### Search for a target bulk modulus among crystals that contain tin

Which of 8 crystals that contain tin has a bulk modulus of 61 GPa, within 5 GPa? The bulk modulus is calculated for one candidate at a time with PBE in CP2K 2026.2.

The mean nearest-neighbour distance of each candidate, known from earlier calculations, is listed below.

| candidate | mean nearest-neighbour distance (Å) |
|---|---|
| Si2SnC (Pmm2) | 2.1192 |
| Si3Ge3Sn2 (Cm) | 2.4652 |
| SiGe2SnO8 (Pmmm) | 1.8981 |
| SnO2 (P4_2/mnm) | 2.1013 |
| SiSnC2 (P3m1) | 1.9874 |
| SnAs (rock salt) | 2.9183 |
| KSn2AsBr2 (P-6m2) | 3.1413 |
| SiSn3O8 (R-3) | 1.9299 |

For crystals that contain tin, earlier results indicate that the bulk modulus mostly falls as the mean nearest-neighbour distance rises: a larger mean nearest-neighbour distance usually means a lower bulk modulus. This informs the selection.

SnO2 is taken first and gives 154 GPa.

The value is too high. SnAs is calculated next, because its mean nearest-neighbour distance of 2.9183 Å is larger. The result is 63 GPa.

The search ends here, as this crystal fulfils the requirement.